Which of 10 crystals with the rock-salt structure has a density of states near the Fermi level of 0.60 states/eV per atom, within 0.02 states/eV per atom, is examined here with LDA in Elk, the density of states near the Fermi level being calculated for one candidate at a time. The calculations were carried out on structures that had already been relaxed with r2SCAN. The mean atomic mass is already known for each candidate and is listed in the following table.

| candidate | mean atomic mass (u) |
|---|---|
| YS | 60 |
| ScN | 29 |
| YTe | 108 |
| TiN | 31 |
| YSe | 84 |
| NbP | 62 |
| InAs | 95 |
| TiC | 30 |
| NbN | 53 |
| CdO | 64 |

The choice of candidates was guided by earlier results for crystals with the rock-salt structure, according to which those with a higher mean atomic mass mostly show a higher density of states near the Fermi level.

The first candidate is ScN, for which a density of states near the Fermi level of 0.03 states/eV per atom is obtained.

To raise the result, a crystal with a higher mean atomic mass is selected: InAs (95 u). Its calculation yields 0.59 states/eV per atom.

This crystal is therefore the one that was sought, and the search was concluded after two runs.